Our task is to find, among 11 crystals of space group Imm2, a crystal whose volume per atom equals 34.051 Å³ within 0.900 Å³. Calculations with PET-OMat-S in UPET are carried out for one candidate at a time. For all candidates, the mean atomic mass is known in advance. The values are as follows.

\begin{tabular}{lr}
\hline
candidate & mean atomic mass (u) \\
\hline
Ta5VC3N3 & 86.1 \\
As3N5 & 36.9 \\
Y2Sc2Ga2InN7 & 44.3 \\
ZnCd2Te3 & 112.2 \\
Ti2Mo2CN & 52.3 \\
ZrHfTaNb2N5 & 70.7 \\
Al2In3Sb5 & 100.7 \\
CoNiRuGe6 & 72.7 \\
VMoN2 & 43.7 \\
Zn3Cd2TeS4 & 67.7 \\
SnPb2Te2Se & 144.5 \\
\hline
\end{tabular}

Earlier results for crystals of space group Imm2 show that those with a higher mean atomic mass mostly have a larger volume per atom as well. This guides the choice of the next candidate.

Starting with Ti2Mo2CN, we obtain 12.657 Å³. The result falls short of the target. We therefore turn to ZnCd2Te3, whose mean atomic mass is higher at 112.2 u, and obtain 33.953 Å³. This crystal is therefore the one sought, and the search ends here.